### Minimum direct gap among crystals that contain indium

Among 10 crystals that contain indium, a crystal with a minimum direct gap within 0.060 eV of 0.705 eV is sought. Each candidate is calculated in turn with r2SCAN+rVV10, using VASP 6.6.1. The crystal structures were relaxed beforehand with PBE. The table below gives the known mean atomic mass of every candidate.

| candidate | mean atomic mass (u) |
|---|---|
| NaMn2InS4 (I-42m) | 46.99 |
| Sc2In3N5 (R-3m) | 50.44 |
| Cs2InAuBr6 (Pmn2_1) | 105.70 |
| ScInN2 (C2/m) | 46.95 |
| Y2ScInN4 (C2/m) | 49.20 |
| ScInN2 (R-3m) | 46.95 |
| GaIn2As2P (I-4m2) | 80.03 |
| GaIn2AsP2 (Cm) | 72.71 |
| InCuO2 (Pna2_1) | 52.59 |
| ScInN2 (Cm) | 46.95 |

Earlier results for crystals that contain indium show that those with a higher mean atomic mass mostly have a smaller minimum direct gap. This trend guides the choice of candidates. For the first candidate, GaIn2As2P, the minimum direct gap comes out as 0.261 eV. This lies below the target. With its lower mean atomic mass of 72.71 u, GaIn2AsP2 is calculated next and gives 0.345 eV. Below the target, the search moves to a lower mean atomic mass and takes Sc2In3N5 (50.44 u). This gives 1.838 eV. This is too high, so a crystal with a higher mean atomic mass is next: InCuO2, with a mean atomic mass of 52.59 u. It gives 0.674 eV. This crystal satisfies the tolerance and is the one looked for, and the search concludes after four runs.